Finding the share of Ge replaced by Sn that gives Si3Ge (R3m) the wanted longitudinal speed of sound

Problem: at which share of Ge replaced by Sn does the longitudinal speed of sound of Si3Ge (R3m) reach 6.877 km/s, to within 0.060 km/s? We answer this with PBEsol calculations in the unnamed plane-wave code. Keep in mind that calculations are available only at 0, 33.3, 66.7 and 100 %, so the answer has to be one of these settings.

The calculation at 66.7 % comes out at 6.485 km/s. The value is below the target. With only one point we cannot yet tell the direction, so we try 100 %, which gives 6.035 km/s. A linear estimate from the last two points puts the target near 38 %. We take the closest setting, 33.3 %, and obtain 6.854 km/s. This meets the target of 6.877 km/s within the tolerance, so no further runs are needed.